**Ru2SnPbO6 (P4/mmm): solving for the pressure that yields a given lattice parameter a**

This search looks for the pressure that brings the lattice parameter a of Ru2SnPbO6 (P4/mmm) to 3.8787 Å within 0.0020 Å, using VASP 6.6.1 with LDA. Calculations are possible at 0, 2, 4 and 8 GPa, and at no other settings.

We start at 0 GPa and get 3.8921 Å.

So far the value is too high, and pressure usually shortens the lattice parameters. That points to 2 GPa as the next setting, and it gives 3.8798 Å. Since the value is within the tolerance, the workflow stops at this point.